Screening crystals that contain tungsten for a desired shear modulus

Among 11 crystals that contain tungsten, one with a shear modulus of 51.7 GPa within 3.0 GPa is sought. Candidates are calculated one after the other with PET-OMat-S using UPET.

The following table lists the volume per atom of the candidates, taken from earlier calculations.

```
candidate,structure,volume per atom (Å³)
AlWC2,P-6m2,11.7
NaLaW2Se8,I-4,28.8
NbWSi4,Amm2,14.5
WMoO6,P2_1,14.2
CoNiW2Si8,P2/m,14.4
Zr4V4ReW3,C2/m,17.5
TiAl2W3C2,P3m1,13.5
Co3W3SiGe2,P-62m,13.2
W3MoO12,R-3,14.2
Ta3W2C5,R-3m,10.9
WMo6,Fmmm,15.8
```

The choice of candidates draws on earlier results for crystals that contain tungsten, which indicate that a larger volume per atom mostly goes together with a lower shear modulus.

1. For NaLaW2Se8, the first crystal considered, the shear modulus comes out as 8.9 GPa.
2. This value is too low, so a crystal with a smaller volume per atom is considered next: Zr4V4ReW3, whose volume per atom is 17.5 Å³. It gives 49.6 GPa.

This crystal is therefore the one that was sought, and the search ends after two runs.